The task is to find the thickness of a film with (11-20) faces at which TaN (WC type) has a work function of 4.520 eV, within 0.020 eV. For this, calculations are made with r2SCAN in VASP. The crystal structures used here had been relaxed beforehand with a different method, LDA. Calculations can be run only at the following settings: 4.4, 5.8, 7.3 and 8.7 Å.

The first run is made at 4.4 Å, and a value of 4.239 eV is obtained.

The search was started at an extreme setting, and the result came out too low. Only one direction is left open. With 5.8 Å, the next run yields 4.529 eV. This is within the tolerance, so the search is complete.